# Crystals with the wurtzite structure: picking a crystal by its minimum optical phonon frequency

We search 13 crystals with the wurtzite structure for a minimum optical phonon frequency of 52 cm⁻¹ within 9 cm⁻¹, computing one candidate at a time with PBE in CP2K. For each candidate we already know the mean nearest-neighbour distance from previous calculations, as the table shows.

```
candidate	mean nearest-neighbour distance (Å)
GaN	1.9758
HgS	2.6020
SiC	1.8913
LiBr	2.5617
AgCl	2.6273
InN	2.1935
LiI	2.7920
MoN	1.9924
CdTe	2.8702
AlN	1.9008
ZnSe	2.4897
LiCl	2.3839
AlP	2.3832
```

The choice follows a trend from earlier results for crystals with the wurtzite structure. Where the mean nearest-neighbour distance is larger, the minimum optical phonon frequency is mostly lower.

The search begins with AlN. The calculation yields a minimum optical phonon frequency of 240 cm⁻¹.

Since the value exceeds the target, AgCl comes next, with a larger mean nearest-neighbour distance of 2.6273 Å. It gives 20 cm⁻¹.

The last two points suggest, on a straight line, a mean nearest-neighbour distance of roughly 2.5216 Å. Among the remaining crystals ZnSe is closest, at 2.4897 Å. Its result is 53 cm⁻¹.

That matches the target of 52 cm⁻¹, and the search ends after three runs.